Calculations with MACE-MPA-0 in MACE determine the biaxial strain in the (0001) plane at which the strain normal to the plane of FeCoSi4 (R-3m) comes to -0.86 %, within 0.20 %. The accessible settings are limited to -2.4, -1.2, +1.2 and +2.4 %.

A first run at +2.4 % yields -1.69 %.

The value so far is too low. Since a crystal that is stretched in a plane usually gets thinner across it, the next setting is +1.2 %, which gives -0.91 %.

The target of -0.86 % is met at +1.2 % with -0.91 %, after two runs.